Searching crystals that contain tantalum for a target density of states near the Fermi level

The aim is to find, among 12 crystals that contain tantalum, one with a density of states near the Fermi level of 0.276 states/eV per atom to within 0.030 states/eV per atom. I compute the density of states near the Fermi level for one candidate at a time using PBEsol in SIESTA.

Earlier calculations give the mean nearest-neighbour distance for each candidate, as summarised below.

\begin{tabular}{lrr}
\hline
candidate & structure & mean nearest-neighbour distance (Å) \\
\hline
BaLu2Ta & P-6m2 & 3.120 \\
Ta2Nb3CN4 & Cm & 2.203 \\
TaVRe & Imma & 2.667 \\
Ta2S5 & Cmmm & 2.366 \\
TaSbSe5 & I4mm & 2.485 \\
Ta6PdPt & P4/mmm & 2.795 \\
LiLaTa2O6 & P4/mmm & 2.148 \\
TaAlNi2 & Heusler & 2.560 \\
Ta4NbC5 & C2/m & 2.213 \\
TaSi2 & I4/mmm & 2.666 \\
Ta3NbP4 & Pm & 2.481 \\
TaNi3 & Pmmn & 2.501 \\
\hline
\end{tabular}

In earlier results for crystals that contain tantalum, candidates with a larger mean nearest-neighbour distance mostly showed a higher density of states near the Fermi level. I choose the next candidate accordingly.

The first candidate is Ta2Nb3CN4, for which I obtain 0.323 states/eV per atom. Since the value is too high, the next candidate should have a smaller mean nearest-neighbour distance. I take LiLaTa2O6 (2.148 Å), which yields 0.272 states/eV per atom. This crystal is the one sought, as its value is close enough to 0.276 states/eV per atom to meet the tolerance.